Finding the biaxial strain in the (001) plane that gives GaAlN2 (P-4m2) the wanted minimum direct gap

At which biaxial strain in the (001) plane does GaAlN2 (P-4m2) have a minimum direct gap of 4.06 eV? We accept a deviation of 0.01 eV. The calculations use HSE06@PBE in GPAW. Before these calculations, the structures were relaxed with a different method, PBE. The available settings are -2, -1, 0, +1 and +2 %. No other values can be used.

Run 1 is at 0 %. We get 3.95 eV. This is too low. One run does not show which way to go. So we make a second run at -2 %. It gives 4.06 eV. This lies within the tolerance. The search took two runs.